The aim is to find which of 12 films with (110) faces that contain silver has a work function of 4.218 eV, within 0.030 eV. The work function is calculated for one candidate at a time with r2SCAN in the unnamed plane-wave code.

Earlier calculations provide the mean nearest-neighbour distance of each candidate, as listed below.

```
candidate,crystal structure,film,mean nearest-neighbour distance (Å)
SrZn2Ag(110),P4/mmm,9.7 Å,2.80
AlCoAg(110),I4mm,8.2 Å,2.45
In3Ag2(110),–,"13 Å, Ag at the surface",2.91
Al3Ag(110),P2/c,14.3 Å,2.75
Fe3Co5Ag2(110),–,"10 Å, Ag at the surface",2.43
MgTiTlAg(110),F-43m,7.2 Å,2.83
Ag8Au(110),I4/mmm,6.1 Å,2.87
ZrAg5(110),P4/mmm,6.2 Å,2.86
Mg2ZnAg(110),Heusler,7.0 Å,2.82
TiAlAg2(110),P4/mmm,4.2 Å,2.67
Ag4TeSe5(110),I4/m,6.2 Å,2.67
Cu7Ag2(110),–,"11 Å, Ag at the surface",2.51
```

For films with (110) faces that contain silver, earlier results show that a larger mean nearest-neighbour distance mostly goes with a smaller work function, and the choice of candidates followed this trend.

In3Ag2(110) is calculated first, with a result of 4.141 eV. Because this is too low, we move to a smaller mean nearest-neighbour distance and calculate Ag8Au(110), whose mean nearest-neighbour distance is 2.87 Å. This gives 4.243 eV. This crystal is therefore the one the search was looking for.